A maximum zone-centre phonon frequency without LO shift of 242.77 cm⁻¹, to within 20.00 cm⁻¹, is the aim of a search among 9 crystals of three elements. Candidates are calculated one at a time with PBE+D3(BJ) in VASP.

For each candidate, the bulk modulus from earlier calculations is shown in the table.

| candidate | bulk modulus (GPa) |
|---|---|
| WMoO4 (P-6m2) | 107 |
| TiAsCl (P3m1) | 35 |
| ZrPtSe4 (P2/m) | 41 |
| TiTaSe4 (P-6m2) | 51 |
| ZnSnBr6 (R3) | 15 |
| GaInSe2 (P-3m1) | 28 |
| AlHO2 (Pmn2_1) | 168 |
| Zn2PI (R3m) | 35 |
| Y2Te2S (R-3m) | 32 |

The choice is guided by earlier results for crystals of three elements, in which those with a higher bulk modulus mostly have a higher maximum zone-centre phonon frequency without LO shift. As the first candidate, TiAsCl is calculated, and its maximum zone-centre phonon frequency without LO shift comes out as 319.69 cm⁻¹. As the value is too high, Y2Te2S is calculated next, its bulk modulus being lower at 32 GPa. The result is 239.59 cm⁻¹. This crystal is therefore the one sought, and the search is ended.